Finding the pressure that gives CoNi2Ru2Si10 (R3m) a chosen lattice parameter a

Calculations with PBEsol in VASP 6.6.1 are used to answer one question: at which pressure does CoNi2Ru2Si10 (R3m) reach a lattice parameter a of 3.7629 Å, within 0.0040 Å? Not every setting can be computed. The runs are limited to 0, 4, 8 and 12 GPa.

At 0 GPa, the starting point, the value comes out as 3.8193 Å. Here the result is too high. Since pressure usually shortens the lattice parameters, we can tell where to look rather than guess. The next run uses 4 GPa, and it yields 3.7890 Å. A straight line through the last two runs reaches the target at about 7.4 GPa. The nearest available setting is 8 GPa, which gives 3.7620 Å. This meets the target of 3.7629 Å within the tolerance. The search took three runs.